# The minimum direct gap of LaAl2BiO6 (I-42m) as a function of biaxial strain in the (001) plane

Calculations with PBE in VASP 6.6.1 serve to establish the biaxial strain in the (001) plane at which LaAl2BiO6 (I-42m) attains a minimum direct gap of 2.50 eV, within 0.01 eV. The available runs are restricted to the settings -1.5, -0.75, 0, +0.75 and +1.5 %.

The initial run is made at −0.75 % and gives 2.64 eV.
The value is too high, but one run alone does not indicate the direction of change, so a second run follows at +0.75 %, giving 2.53 eV.
A linear estimate from the last two runs places the target near +1.16 %. The closest setting available, +1.5 %, yields 2.49 eV.
This meets the target within the tolerance, and the search is concluded.